Adjusting the biaxial strain in the (001) plane to reach a target in-plane stress in Sc5InN6 (C2/m)

I looked for the biaxial strain in the (001) plane at which Sc5InN6 (C2/m) has an in-plane stress of -7.181 GPa, allowing 0.700 GPa either way, using PET-OMAD-S in UPET 0.3.1. As it stands, we can compute results at -1.6, -0.8, +0.8 and +1.6 % and at no other settings.

I began at +1.6 %, which gave 5.914 GPa. It is known that more stretching needs more tensile stress. As the value was too high, the next run used +0.8 %, and the result was 3.093 GPa. The last two runs, joined by a straight line, suggest about -2.11 %. At -1.6 %, the nearest setting available, the result was -7.213 GPa. As this is within the tolerance, no further runs were needed. The search took three runs in total.